Using Quantum ESPRESSO with PBEsol, the search determines the biaxial strain in the (001) plane at which the mean nearest-neighbour distance of InN (zinc blende) equals 2.1442 Å, within a tolerance of 0.0006 Å. The available settings are -2.4, -1.6, -0.8 and 0 %, and runs at any other setting are not possible.

The search begins at 0 %, where the calculation gives 2.1555 Å. The value obtained so far is too high. Because stretching a crystal usually moves its atoms apart, the search moves to -1.6 %, which gives 2.1481 Å. Drawing a straight line through the two most recent results puts the target near -2.44 %, so the next run uses the closest available setting, -2.4 %, and obtains 2.1442 Å. With this, the target of 2.1442 Å is met within the tolerance, and no further runs are needed.